Search among 10 crystals that contain germanium for a bulk modulus of 237.87 GPa, within 4.00 GPa. Method: HISS in the unnamed plane-wave code, one candidate per run. Volume per atom from earlier calculations, by candidate:

\begin{tabular}{lr}
\hline
candidate & volume per atom (Å³) \\
\hline
Ti2SiGeO8 (I-4m2) & 9.83 \\
Ca2SiGeO6 (Fm-3m) & 9.57 \\
Ti4NiPt3Ge4 (P-43m) & 16.53 \\
NiSiGe (P4/nmm) & 13.78 \\
CaGeO3 (cubic perovskite) & 10.21 \\
TiNiGe (half-Heusler) & 14.46 \\
V6GeSn (Pm-3) & 13.82 \\
Ti2NiPtGe2 (P-4m2) & 15.86 \\
Ca6SiGeO2 (P4/mmm) & 20.78 \\
TiZn2GeO6 (R3) & 9.65 \\
\hline
\end{tabular}

Earlier results for crystals that contain germanium show that those with a larger volume per atom mostly have a lower bulk modulus. This guides the choice of candidates.

Starting with Ca6SiGeO2, the calculation gives 65.95 GPa. Below target. TiZn2GeO6, whose volume per atom is smaller at 9.65 Å³, gives 237.66 GPa. TiZn2GeO6 meets the target of 237.87 GPa with 237.66 GPa, after two runs.